A search over biaxial strain in the (001) plane for a given minimum direct gap in HfTiO4 (I-4m2)

The question is at which biaxial strain in the (001) plane the minimum direct gap of HfTiO4 (I-4m2) reaches 3.149 eV, to within 0.010 eV. We answer it by calculation with r2SCAN in GPAW. The crystal structures were relaxed beforehand with PBEsol. It is worth stating the constraint explicitly: the only settings available for runs are -2.4, -1.2, 0, +1.2 and +2.4 %.

The first calculation is done at -1.2 %. It gives 3.046 eV. We are too low, but one run does not show which direction raises the value. A second run at +1.2 % gives 2.901 eV. Treating the last two runs as lying on a straight line, the target falls at about -2.9 %. At -2.4 %, the nearest available setting, we find 3.152 eV. With this the target of 3.149 eV is reached within the tolerance, and the search ends after three runs.